Among 10 crystals that contain vanadium, a crystal with a density of states near the Fermi level of 0.272 states/eV per atom (tolerance 0.030 states/eV per atom) was sought. Each candidate was calculated in turn with PBE in VASP.

Previously calculated mean nearest-neighbour distances of the candidates are listed below.

\begin{tabular}{lr}
\hline
candidate & mean nearest-neighbour distance (Å) \\
\hline
V3C2F (P-4m2) & 2.1043 \\
V3Au (Pm-3n) & 2.5069 \\
HfVSi4 (Amm2) & 2.5191 \\
HfTi3VN5 (Cm) & 2.0771 \\
Nb4VN5 (I4/mmm) & 2.1466 \\
VPbSeO2 (P4/mmm) & 2.2646 \\
Ti2V2PdSi3 (Pm) & 2.4729 \\
VFeNiGe (F-43m) & 2.5096 \\
NbVMn (Imma) & 2.5846 \\
TiTa2NbV2C4 (Pm) & 2.1260 \\
\hline
\end{tabular}

Among crystals that contain vanadium, earlier data showed mean nearest-neighbour distance and density of states near the Fermi level mostly rising together: a larger mean nearest-neighbour distance usually meant a higher density of states near the Fermi level. Candidates were picked accordingly. The first candidate was NbVMn, with a density of states near the Fermi level of 0.979 states/eV per atom. The value was above the target. VPbSeO2 followed, with a smaller mean nearest-neighbour distance of 2.2646 Å, and yielded 0.373 states/eV per atom. To bring the value down, a smaller mean nearest-neighbour distance was needed. TiTa2NbV2C4, at 2.1260 Å, was calculated and returned 0.272 states/eV per atom. This crystal satisfied the criterion, and the search was closed.